**Finding the pressure that gives Cs2AgBiBr6 (Fm-3m) a target volume per atom**

For Cs2AgBiBr6 (Fm-3m), we look for the pressure that gives a volume per atom of 37.7 Å³ within 0.7 Å³, using r2SCAN calculations in the unnamed code. Runs are possible only at -2, -1, 0, 1.8, 4.2, 9, 18, 30, 45 and 60 GPa, and the search therefore stays within this set.

We begin with a run at 0 GPa. It gives 36.5 Å³.

So far the value is too low. We know that pressure lowers the volume per atom. The next run therefore uses −1 GPa and returns 38.2 Å³.

This is close enough to the target of 37.7 Å³, and the protocol ends after two runs.